## Screening crystals of space group P3m1 for a given minimum direct gap

The task is to pick out, from 10 crystals of space group P3m1, a crystal whose minimum direct gap is 3.3 eV within 0.1 eV. Candidates are run one after another with evGW0@r2SCAN in VASP 6.6.1. The crystal structures used here come from relaxations done with PBEsol.

The mean atomic mass of each candidate is already known:

```
candidate,mean atomic mass (u)
ScBN2,21
HgSnS2,96
InBN2,38
ScAl2InN4,34
AlBN2,16
Al2InBN4,29
YAl2InN4,39
HgPtS2,115
ZnHgSeS,94
GaBN2,27
```

Within crystals of space group P3m1, earlier results suggest that a higher mean atomic mass mostly means a smaller minimum direct gap. Candidates picked with that in mind.

For AlBN2, taken first, the calculated minimum direct gap is 7.1 eV. Result above target. Next candidate ZnHgSeS, whose mean atomic mass of 94 u is higher. It gives 1.2 eV. The value is too low, so the next pick has a lower mean atomic mass. InBN2, with 38 u, gives 1.9 eV. Since the last result is too low, tried ScBN2 (a lower mean atomic mass, 21 u) and got 3.3 eV. This crystal meets the target of 3.3 eV. Search ended after four runs.